I want to find which of 10 crystals of three elements has a band gap of 0.8 eV, within 0.2 eV. I calculate the band gap one candidate at a time with PBE+D3(BJ)-ATM in the unnamed plane-wave code. Below is the mean nearest-neighbour distance of each candidate, taken from earlier calculations.

\begin{tabular}{lr}
\hline
candidate & mean nearest-neighbour distance (Å) \\
\hline
Sc3GaN4 (P4/mmm) & 2.17 \\
ZrPtS4 (P2/m) & 2.45 \\
NaNbO3 (R-3) & 1.99 \\
NaNbO3 (cubic perovskite) & 2.14 \\
SiGeO4 (P2\_1/c) & 1.82 \\
TiSiO4 (P2\_1/c) & 1.81 \\
AlPO4 (I-4) & 1.58 \\
BaSnO3 (cubic perovskite) & 2.25 \\
Cu6PtIr3 (P-6m2) & 2.57 \\
GaAlSb2 (P-4m2) & 2.66 \\
\hline
\end{tabular}

Among crystals of three elements, a larger mean nearest-neighbour distance has mostly gone with a smaller band gap in earlier results, so I let that guide which candidate to try.

1. The first candidate is NaNbO3 (cubic perovskite), and its band gap comes out as 1.7 eV.
2. The result is too high. Next is BaSnO3, whose mean nearest-neighbour distance is larger at 2.25 Å, and it gives 0.7 eV.

I stopped here, since this crystal fits the target of 0.8 eV.